# Finding the biaxial strain in the (0001) plane at which CaZn2 (P6/mmm) reaches a set mean nearest-neighbour distance

At which biaxial strain in the (0001) plane does the mean nearest-neighbour distance of CaZn2 (P6/mmm) come to 2.7445 Å? The tolerance is 0.0040 Å. Runs are done with PBE in SIESTA 5.4.2. Calculations can be done for -2, -1, 0, +1 and +2 % and for no other settings.

Run 1, at 0 %: 2.7834 Å.

Stretching a crystal usually moves its atoms apart. The value so far is too high. So −1 % is tried next. It gives 2.7636 Å.

The last two points on a straight line give about −2.0 % for the target. The run goes to −2 %, the nearest option, and gives 2.7463 Å.

−2 % gives 2.7463 Å, which meets the target. Three runs were needed.